Among 9 crystals that contain fluorine, one with a transverse speed of sound of 2.766 km/s, within 0.060 km/s, was sought. Each candidate was calculated in turn with LDA in Quantum ESPRESSO 7.5.

Values of the mean nearest-neighbour distance were available from earlier calculations for all candidates. They are collected in the table below.

```
candidate	structure	mean nearest-neighbour distance (Å)
BaHF	half-Heusler	2.6423
Ba3CdF8	Pm-3m	2.4398
Ba2ScGaO4F2	I4/mmm	2.1468
RbF	rock salt	2.7312
CdF2	fluorite	2.2986
BaScO2F	P4/mmm	2.2167
CaF2	fluorite	2.3060
BaGaO2F	P4/mmm	2.1270
SrF2	fluorite	2.4523
```

Earlier results for crystals that contain fluorine showed that those with a larger mean nearest-neighbour distance mostly had a lower transverse speed of sound. This guided the choice of candidates.

First, RbF was calculated, giving 1.973 km/s. The result was below the target, and the next candidate was chosen with a smaller mean nearest-neighbour distance. This was SrF2 (2.4523 Å), which gave 2.872 km/s. The result was above the target, and the next candidate was chosen with a larger mean nearest-neighbour distance. This was BaHF (2.6423 Å), which gave 2.321 km/s. No crystal was found. Over three runs, the computed values, together with the search rule, narrowed the expected mean nearest-neighbour distance to the range from 2.4523 Å to 2.6423 Å. No untried candidate lay in this range. The closest computed value was 2.872 km/s, for SrF2.